For K3Nb3B2O12 (P31m), the biaxial strain in the (0001) plane that gives a minimum direct gap of 1.946 eV, within 0.020 eV, is sought with PBEsol calculations in SIESTA 5.4.2. Available settings for runs: 0, +0.8, +1.6 and +2.4 %, and none in between.

A first calculation at 0 % yields 2.291 eV. The first run used the extreme setting and gave a value that is too high, so only settings on one side remain. The next is +0.8 %, which gives 2.108 eV.

A linear estimate from the last two runs puts the target near +1.51 %. The closest setting, +1.6 %, yields 1.941 eV. That is close enough to 1.946 eV, within tolerance, so no further run is made.